The pressure at which GeAs2Te3S (Imm2) reaches a set lattice parameter c

At which pressure does the lattice parameter c of GeAs2Te3S (Imm2) come to 11.7008 Å, within 0.0200 Å? The search answers this with PBE calculations in VASP 6.6.1. Calculations are available only at 0, 1, 2 and 3 GPa.

The starting point is 0 GPa. There the value is 11.8500 Å.
A result that is too high calls for a change of setting. The change is chosen because pressure usually shortens the lattice parameters. 1 GPa is taken next. It yields 11.6963 Å.
This value is close enough to the target. The search is complete.
The runs interpolate to about 0.97 GPa for a value of exactly 11.7008 Å.